Among 10 crystals that contain thorium, the one sought has a bulk modulus of 151 GPa, allowing 4 GPa. Its bulk modulus is obtained candidate by candidate with PBEsol in the unnamed plane-wave code.

Known values of the mean nearest-neighbour distance from earlier calculations are collected for all candidates here.

```
candidate    structure  mean nearest-neighbour distance (Å)
ThInTe          P4/nmm                               3.1218
ThRu2Sn2        I4/mmm                               2.7421
ThRu2Ge2        I4/mmm                               2.5981
Th2Cu           I4/mcm                               2.9710
ThCu2           P6/mmm                               2.6802
ThLaZn            Ima2                               2.9954
ThGeTe          I4/mmm                               3.0637
ThRh2      cubic Laves                               2.8235
ThAs         CsCl type                               3.1202
ThRu2Si2        I4/mmm                               2.5448
```

Earlier results for crystals that contain thorium show that those with a larger mean nearest-neighbour distance mostly have a lower bulk modulus. This guides the choice among the candidates.

For ThCu2, the first candidate, the calculation gives 107 GPa. With the result too low, ThRu2Si2 is chosen for its smaller mean nearest-neighbour distance of 2.5448 Å. It returns 180 GPa. A straight line through the last two results puts the target at a mean nearest-neighbour distance of about 2.5986 Å. Of the remaining candidates, ThRu2Ge2 comes nearest (2.5981 Å) and gives 169 GPa. After three runs, the search ends without a match. The guiding rule and the values obtained place the mean nearest-neighbour distance of the wanted crystal between 2.5981 Å and 2.6802 Å, yet no candidate left untried has a value in this interval. Closest was ThRu2Ge2, with 169 GPa.